We search 8 crystals of space group P2 that contain oxygen for an effective electron mass of 2.533 mₑ, within 0.080 mₑ, with one PBE calculation in GPAW per candidate. The band gap of each candidate, known from earlier calculations, is listed below.

```
candidate    band gap (eV)
ZrSiO4               4.922
SiGe2SnO8            1.821
Hf3SiGe2O12          4.270
SiGeSnO6             2.740
TaNbAl2O8            3.255
Si2GeSn3O12          1.972
HfSiSnO6             3.405
Y2TaNbO8             3.555
```

Earlier results for crystals of space group P2 that contain oxygen show that those with a larger band gap mostly have a larger effective electron mass, which guides the choice.

The first candidate, Y2TaNbO8, gives 3.629 mₑ. Too high. The next candidate has a smaller band gap: SiGeSnO6, at 2.740 eV, gives 0.476 mₑ. From the last two results, a straight line suggests a band gap of about 3.272 eV. TaNbAl2O8, with 3.255 eV, is nearest among the rest and gives 2.521 mₑ. The search therefore ends here, with this crystal as the one sought.